This search asks which biaxial strain in the (0001) plane gives TaNbCN (P3m1) a density of 9.474 g/cm³, with a tolerance of 0.010 g/cm³. The answer comes from a series of calculations with PET-OMAD-S in UPET. Only -2.4, -1.2, 0 and +1.2 % are available as settings for the runs, and any answer must be chosen from among them.

We begin with a first run at 0 %, which gives 9.288 g/cm³. With a value that is too low, we can use what physics tells us to pick the next setting. In this case stretching a crystal usually lowers its density, which points toward −2.4 %, and that setting gives 9.479 g/cm³. That result is close enough to the target, 9.474 g/cm³, and the search ends after two runs.